At which biaxial strain in the (11-20) plane does the volume per atom of Al2SbAs (R3m) reach 27.3 Å³, within 0.1 Å³? This section answers the question with TPSS calculations in VASP 6.6.1. The runs can only be made at the following settings: -2, -1, 0, +1 and +2 %.

A first calculation at -2 % yields 25.8 Å³.

We know that stretching a crystal usually gives it more volume. With the current value too low, this points to 0 % as the next setting, which gives 26.5 Å³.

A linear estimate from the last two runs puts the target near +2.3 %. The nearest setting we can use is +2 %. It gives 27.3 Å³.

Since this is close enough to 27.3 Å³, the search is complete.